### Finding the strain along [100] under uniaxial stress that gives AlGa2As3 (I-4m2) a wanted volume per atom

The question here is which strain along [100] under uniaxial stress gives AlGa2As3 (I-4m2) a volume per atom of 23.178 Å³, within 0.010 Å³. We calculate the volume per atom with PBEsol, using GPAW 26.7.0. Only the settings 0, +0.75, +1.5 and +2.25 % are open to us for calculations.

We start at 0 % and obtain 23.011 Å³.

So far the result is too low. We know that stretching a crystal usually gives it more volume. This points to +0.75 %, which yields 23.096 Å³.

A linear estimate from the last two points puts the target at about +1.47 %. The closest setting available is +1.5 %, and it yields 23.180 Å³.

The result falls within the tolerance, so no further run is needed.